Which of 9 crystals that contain tin has a minimum direct gap of 3.173 eV, within 0.100 eV? We calculate the minimum direct gap with r2SCAN in GPAW 26.7.0, one candidate at a time. For every candidate, the mean atomic mass is known in advance and listed below.

| candidate | structure | mean atomic mass (u) |
|---|---|---|
| SnPbTe2 | P4/mmm | 145.3 |
| SnSiO4 | I-4 | 35.1 |
| LaAlSnPbO6 | F-43m | 58.8 |
| HfSiSn2O8 | Pmmm | 47.7 |
| YNbNi2Sn2 | R3m | 89.4 |
| Sr2ZrSnO6 | P4/mbm | 48.1 |
| Sn3As4 | P-43m | 93.7 |
| Si3Ge4Sn | Cm | 61.7 |
| Zn2SnO4 | Imma | 44.8 |

Earlier results show that, for crystals that contain tin, the minimum direct gap is mostly smaller where the mean atomic mass is higher. This is the rule we use to pick candidates. First up is SnPbTe2. Its minimum direct gap is 0.193 eV. We are too low, which points to a crystal with a lower mean atomic mass. With 89.4 u, YNbNi2Sn2 fits, and it gives 0.973 eV. The value lies below the target, so we turn to Zn2SnO4, whose mean atomic mass of 44.8 u is lower. It comes out at 1.561 eV. That is too low, so next we take a crystal with a lower mean atomic mass: SnSiO4, whose mean atomic mass is 35.1 u. It gives 4.311 eV. So the search ends without a match. Going by the results so far and the rule that guided the search, the crystal we want should have a mean atomic mass between 35.1 u and 44.8 u, but none of the untried candidates falls in that range. The closest result was that of SnSiO4, at 4.311 eV.